### Finding a chosen band gap among crystals of space group Pc that contain nitrogen

This entry searches 9 crystals of space group Pc that contain nitrogen for one with a band gap of 1.8 eV, within 0.1 eV. Each candidate is calculated in turn with r2SCAN in VASP 6.6.1.

Here are the candidates together with their volume per atom, as found in earlier calculations.

```
candidate     volume per atom (Å³)
ZnCd2WN4                     14.28
TaNbN2                       10.84
AlIn3N4                      14.15
Zn2SiGeN4                    10.82
Nb2AsN                       15.39
ScIn3N4                      15.35
Zn2SiSnN4                    11.81
Zn2GeSnN4                    12.42
AlGaIn2As2N2                 18.89
```

For crystals of space group Pc that contain nitrogen, earlier results point to a simple pattern: the volume per atom and the band gap tend to move in opposite directions. A larger volume per atom mostly means a smaller band gap, and the choice follows from that. A first calculation for AlGaIn2As2N2 yields a band gap of 0.0 eV. The value falls short, so the search turns to ZnCd2WN4, whose volume per atom is smaller at 14.28 Å³. Its result is 1.8 eV. That matches 1.8 eV within the tolerance, so this crystal is the one sought, found after two runs.